# Tuning the mean nearest-neighbour distance of Al2Au (antifluorite) by biaxial strain in the (110) plane

Search over biaxial strain in the (110) plane for Al2Au (antifluorite). Target mean nearest-neighbour distance: 2.601 Å within 0.001 Å. Each run is a PBEsol calculation in SIESTA 5.4.2. The available settings are -0.8, 0, +0.8 and +1.6 %. No others can be run.

First setting 0 %. The value comes out as 2.612 Å.

Stretching a crystal usually moves its atoms apart. The value so far is too high. So -0.8 % is tried next. It gives 2.601 Å.

The value is within the tolerance. The target was 2.601 Å. Runs made: two runs.